# Finding the strain along [0001] under uniaxial stress at which Zn3AlInO6 (R3m) has the desired minimum direct gap

For Zn3AlInO6 (R3m), the strain along [0001] under uniaxial stress is sought at which the minimum direct gap equals 1.83 eV to within 0.01 eV. The calculations use r2SCAN in the unnamed code. The runs are restricted to the settings -1, 0, +1 and +2 %. Intermediate values cannot be computed.

The search begins at +2 %, with a result of 1.79 eV. Since the first run was made at an extreme setting and returned a value that was too low, the search can continue in one direction only. The next run used +1 % and gave 1.83 eV. This is within the tolerance, and the search ends here.